Among 8 crystals of four elements, we seek a band gap of 1.412 eV, within 0.080 eV. Each trial is one r2SCAN+D3(BJ) calculation in the unnamed plane-wave code. The structures had been relaxed beforehand with a different method, HSE06.

The mean atomic mass of each candidate is already known:

| candidate | structure | mean atomic mass (u) |
|---|---|---|
| ScGa2InO6 | Imm2 | 39.5 |
| ScGa4In3O12 | C2/m | 43.0 |
| LaZnPO | P4/nmm | 62.8 |
| Sc3Ga4InO12 | C2/m | 36.0 |
| BeAg2SnS4 | I-4 | 59.0 |
| AlInCu2O4 | P2/m | 41.6 |
| Cd3Hg2SeS4 | I-4m2 | 94.6 |
| AlGaCu2O4 | P2/m | 36.0 |

Use the trend found earlier for crystals of four elements: a higher mean atomic mass mostly means a smaller band gap.

1. Calculating ScGa4In3O12 first yields a band gap of 2.598 eV.
2. To bring the value down, we choose a higher mean atomic mass. BeAg2SnS4 has 59.0 u and gives 1.472 eV.

This is the crystal sought, found after two runs.